For HfCo2MoSi2 (Pmc2_1), the density depends on the biaxial strain in the (001) plane. Runs with PBE in VASP find the biaxial strain in the (001) plane that gives 9.14 g/cm³, within 0.02 g/cm³. The available settings are -1.5, -0.75, 0, +0.75 and +1.5 %. No other setting can be run.

The first run, at 0 %, gives 9.22 g/cm³. The value is too high. We know that stretching a crystal usually lowers its density. So we move to +1.5 %. The result is 9.06 g/cm³. Drawing a straight line through the last two results points to about +0.75 %. The next run is at +0.75 %, the nearest possible. It gives 9.14 g/cm³. This matches 9.14 g/cm³ within the tolerance. The search stops after three runs.